### Picking one of the crystals of space group I4/mmm that contain gold by its Fermi velocity

Using r2SCAN in VASP, I went through 12 crystals of space group I4/mmm that contain gold one at a time to find one with a Fermi velocity of 9.739 ×10⁵ m/s, allowing 0.200 ×10⁵ m/s. Earlier calculations had given the mean nearest-neighbour distance for every candidate, listed below.

```
candidate	mean nearest-neighbour distance (Å)
GaAu2	2.7868
Cu2AgAu	2.6861
MnAu2	2.7773
ZrAu2	2.9134
AlAu2	2.7298
CaAu3	3.0124
Au3Pd	2.8608
ScAu2	2.8697
Hf2Au	2.9589
Au2Sn	2.7866
LuAu2	2.9425
MgAu2	2.8174
```

Earlier results for crystals of space group I4/mmm that contain gold showed that those with a larger mean nearest-neighbour distance mostly had a lower Fermi velocity, so I used that to guide the choice.

I started with ScAu2, which gave 6.058 ×10⁵ m/s. The result was below the target, so the next candidate needed a smaller mean nearest-neighbour distance. I chose AlAu2 (2.7298 Å), which gave 12.336 ×10⁵ m/s. The last two points, on a straight line, pointed to a mean nearest-neighbour distance of about 2.7877 Å. Among the remaining crystals, GaAu2 with 2.7868 Å was closest. It gave 10.793 ×10⁵ m/s. From a linear estimate based on the last two results, the target corresponded to a mean nearest-neighbour distance of roughly 2.8257 Å. The closest remaining candidate was MgAu2, at 2.8174 Å, which gave 11.529 ×10⁵ m/s. The step to MgAu2 led away from the target, against expectation, so the mean nearest-neighbour distance did not tell the whole story. The search continued. Since the value was too high, I went for Au3Pd, with a larger mean nearest-neighbour distance of 2.8608 Å. It came out at 9.779 ×10⁵ m/s. Since that was close enough to 9.739 ×10⁵ m/s, this crystal was the one sought.